Question: at which pressure does the volume per atom of Ni3Cu3Sn2 (R-3m) reach 12.92 Å³, within 0.06 Å³? Calculations with PBEsol in SIESTA are used to answer it. The available settings are restricted to 0, 5, 10 and 20 GPa.

The search starts at 0 GPa, which gives 13.27 Å³. The current value is too high. Since pressure lowers the volume per atom, the next run moves to 5 GPa, which gives 12.88 Å³. That lies within the tolerance, so no further run is needed. Total: two runs.